Thickness of a film with (110) faces required for a given minimum direct gap of GaP (zinc blende)

For GaP (zinc blende), the thickness of a film with (110) faces is varied until the calculated minimum direct gap equals 3.165 eV within 0.010 eV. All runs use PBE0@PBE in GPAW. Structural relaxation was carried out in advance with PBE, not with the method used for the values reported here. Calculations are available only at the following settings: 3.9, 7.8, 11.7 and 15.6 Å.

An initial run is made at 7.8 Å and gives 3.236 eV. The value is too high, and one run alone does not indicate the direction of change. A second run at 3.9 Å gives 3.525 eV.

Since the last step was in the wrong direction, the search turns to 11.7 Å, on the opposite side, which yields 3.162 eV. This meets the tolerance, and the search is complete after three runs.

The following table records all runs described above, in chronological order.

```
thickness (Å)  minimum direct gap (eV)
7.8                              3.236
3.9                              3.525
11.7                             3.162
```